# Setting the density of Sn2Bi2O7 (Fd-3m) by adjusting the pressure

Which pressure brings the density of Sn2Bi2O7 (Fd-3m) to 8.639 g/cm³, give or take 0.010 g/cm³? The calculations below, done with PBEsol in VASP, settle it. The available runs are at 0, 1.5, 3 and 4.5 GPa, and computing at any other setting was not possible.

First try: 0 GPa, which gives 8.490 g/cm³.

Here the physics helps: pressure raises the density. With the current value too low, the search moves to 3 GPa, giving 8.637 g/cm³. With that, the target is met within tolerance and no further runs are needed.